The target is a mean nearest-neighbour distance of 2.1790 Å for ScN (rock salt), within 0.0040 Å. I varied the biaxial strain in the (001) plane and calculated each setting with PBEsol in VASP 6.6.1. The runs are limited to -3, -2, -1 and 0 %.

Starting at -1 %, I got 2.2139 Å. The current value is too high. The relevant fact here is that stretching a crystal usually moves its atoms apart. Following it, the next setting is -2 %. That run gives 2.1915 Å. Drawing a straight line through the last two points puts the target near -2.6 %. The nearest setting I can use is -3 %. It gives 2.1692 Å. Between the neighbouring settings -3 % and -2 %, the result passes through 2.1790 Å. Neither of them lands within the tolerance, though. -3 % comes closest, with 2.1692 Å. If the result changed linearly between them, the target would sit at roughly -2.6 %.